## On the choice of biaxial strain in the (001) plane that gives VW3 (Cmmm) a desired in-plane stress

For VW3 (Cmmm), the aim is to find the biaxial strain in the (001) plane at which the in-plane stress comes to 2.48 GPa within 0.50 GPa. Calculations with PBE, carried out in SIESTA 5.4.2, settle the matter. Only the settings -1, -0.5, +0.5 and +1 % are open to calculation, which means that the value in question has to be located within this fixed set.

The search opens with a run at -0.5 %, which gives -2.53 GPa. It is known that more stretching needs more tensile stress. With the current value too low, this fixes the side on which the search must continue, and the run with +0.5 % returned 2.38 GPa. This meets the target 2.48 GPa within the tolerance, which concludes the search after two runs.